The task here is to find the pressure at which the volume per atom of Al2Ga (I4/mmm) comes to 15.515 Å³, within 0.070 Å³. We answer it by calculation with PET-OMAD-S in UPET 0.3.1. Only a discrete set of settings can be examined here, namely 0, 2.5, 5 and 7.5 GPa.

The first run, at 0 GPa, gives 16.458 Å³. The value so far is too high. Since pressure lowers the volume per atom, the next setting lies on the side that corrects this, and it is 2.5 GPa. It gives 15.945 Å³. A linear estimate from the last two runs places the target near 4.6 GPa. We take the nearest available setting, 5 GPa, and obtain 15.514 Å³. This lies within the tolerance of the target, so the search ends after three runs.